## Search for a given maximum zone-centre phonon frequency without LO shift among crystals of space group P4/nmm that contain phosphorus

Among 9 crystals of space group P4/nmm that contain phosphorus, one is sought whose maximum zone-centre phonon frequency without LO shift equals 333.20 cm⁻¹, to within 4.00 cm⁻¹. Candidates are calculated one after another with PET-OMat-S, using UPET.

Previous calculations have established the volume per atom of each candidate, and these values are summarized in the table.

| candidate | volume per atom (Å³) |
|---|---|
| HfMnP | 14.42 |
| SrMnP2 | 19.05 |
| TaMnP | 13.29 |
| KMgP | 25.40 |
| NbSiP | 15.34 |
| NaSrP | 33.26 |
| MnPbPF | 17.34 |
| CuAuP | 16.18 |
| MnCrP | 11.82 |

In crystals of space group P4/nmm that contain phosphorus, a larger volume per atom has usually been associated with a lower maximum zone-centre phonon frequency without LO shift. This observation, limited to crystals of space group P4/nmm that contain phosphorus, guides the order in which candidates are examined.

The initial candidate, MnPbPF, gives a value of 586.91 cm⁻¹.

The value lies above the target. The next candidate is therefore NaSrP, with a larger volume per atom of 33.26 Å³, and its calculation yields 260.38 cm⁻¹.

This result is too low, so a crystal with a smaller volume per atom is taken next: KMgP, whose volume per atom is 25.40 Å³. It gives 335.66 cm⁻¹.

This crystal is therefore the one sought, and the search concludes.